Search over pressure for the wanted lattice parameter c of WP2 (C2/m)

This part of the work searches over pressure for WP2 (C2/m) until its lattice parameter c matches 7.435 Å to within 0.003 Å, using r2SCAN calculations in VASP. The available settings are 0, 1.5, 3, 4.5 and 6 GPa, and nothing in between can be run.

The first run, at 0 GPa, gives 7.475 Å. So far the result is too high. Since pressure usually shortens the lattice parameters, we moved to 3 GPa next, and that gave 7.448 Å. A straight line through the last two runs reaches the target at about 4.4 GPa. The nearest setting we can use is 4.5 GPa, which gives 7.435 Å. That result falls inside the tolerance, which completes the search.